**Selection of crystals that contain phosphorus by effective hole mass**

Which of 10 crystals that contain phosphorus has an effective hole mass of 0.31 mₑ, within 0.01 mₑ? The effective hole mass is calculated for one candidate at a time with PBE+D3 in CP2K.

Earlier calculations provide these values of the band gap:

```json
[
  {"candidate": "Al2GaAs2P", "structure": "I-4m2", "band gap (eV)": 1.3},
  {"candidate": "Al2GaP2N", "structure": "I-4m2", "band gap (eV)": 0.4},
  {"candidate": "Ga2BP3", "structure": "P3m1", "band gap (eV)": 0.9},
  {"candidate": "AlIn2AsP2", "structure": "Cm", "band gap (eV)": 0.7},
  {"candidate": "Ba2SbPO6", "structure": "Fm-3m", "band gap (eV)": 1.8},
  {"candidate": "Al3AsP2", "structure": "Cm", "band gap (eV)": 1.5},
  {"candidate": "Al3AsP2", "structure": "Imm2", "band gap (eV)": 1.5},
  {"candidate": "Ga2AsP", "structure": "R3m", "band gap (eV)": 0.8},
  {"candidate": "AlGaInP3", "structure": "P3m1", "band gap (eV)": 0.8},
  {"candidate": "GaBP2", "structure": "R3m", "band gap (eV)": 0.4}
]
```

Earlier results for crystals that contain phosphorus show that a larger band gap mostly goes with a larger effective hole mass. This guides the choice of candidates. Starting with Ga2AsP gives 0.12 mₑ. The result is below the target. The next candidate should have a larger band gap. Al2GaAs2P, at 1.3 eV, gives 0.22 mₑ. By a straight line through the last two results, the target lies at a band gap of about 1.8 eV. Among those not yet calculated, Ba2SbPO6 is closest, with 1.8 eV. Its result is 0.97 mₑ. This is too high. A crystal with a smaller band gap is next: Al3AsP2 (Cm), with 1.5 eV. It gives 0.31 mₑ. The search ends with this crystal, after four runs. Its result is within the tolerance.